The biaxial strain in the (0001) plane at which the mean nearest-neighbour distance of Si2Ge (P-3m1) reaches 2.3375 Å, within 0.0020 Å, is determined from calculations with PBEsol in GPAW. Runs can be carried out at -3.6, -2.4, -1.2 and 0 % and at no other settings.

The initial run is performed at 0 % and gives 2.3801 Å. It is known that stretching a crystal usually moves its atoms apart. With the value so far too high, -1.2 % was therefore calculated next, giving 2.3710 Å.

Although the last step was in the correct direction, it was too small. A run at -2.4 %, further along, yields 2.3531 Å. The last two runs define a straight line that meets the target near -3.4 %. The closest setting that can be used is -3.6 %, which gives 2.3379 Å. The target value, 2.3375 Å, is thus reached within the tolerance, and the search was stopped.

For reference, the full sequence of runs is provided in the table that follows.

\begin{tabular}{lr}
\hline
strain (\%) & mean nearest-neighbour distance (Å) \\
\hline
0 & 2.3801 \\
-1.2 & 2.3710 \\
-2.4 & 2.3531 \\
-3.6 & 2.3379 \\
\hline
\end{tabular}